Our goal is an ionisation energy of 6.26 eV, within 0.08 eV, among 12 films with (100) faces. We compute the ionisation energy of one candidate after another with LDA in VASP. HSE06 supplies the relaxed structures on which these calculations rest.

We already know the band gap of each candidate from previous calculations. The values are as follows.

| candidate | crystal structure | film | band gap (eV) |
|---|---|---|---|
| Ag2SnSeS2(100) | Cmc2_1 | 18.3 Å | 0.532 |
| SrAlGaSe4(100) | P4/nbm | 7.7 Å | 2.340 |
| ZnGeO3(100) | Pnma | 10.1 Å | 1.649 |
| Mg2AlAgS4(100) | I-42m | 14.2 Å | 1.345 |
| Zn4BeTe2Se3(100) | Imm2 | 8.1 Å | 1.555 |
| LaZnPO(100) | P4/nmm | 12.0 Å | 1.035 |
| Ag3AsS4(100) | Pmn2_1 | 7.7 Å | 1.443 |
| AlCu2BS4(100) | I-4 | 7.6 Å | 1.153 |
| Al2AsP(100) | Pmn2_1 | 9.8 Å | 1.664 |
| Sr2ZnCu2S2O2(100) | I4/mmm | 7.9 Å | 0.612 |
| TeO2(100) | P4_12_12 | 9.7 Å | 2.884 |
| Ag2SiSe3(100) | Cmc2_1 | 18.0 Å | 0.848 |

The choice follows a trend seen in earlier results for films with (100) faces. Those with a larger band gap mostly have a higher ionisation energy.

Our first choice, Al2AsP(100), yields 5.77 eV. Since the value lies below the target, we move to a larger band gap and take SrAlGaSe4(100), at 2.340 eV. It yields 6.31 eV. That value matches the target, 6.26 eV, and the search ends after two runs.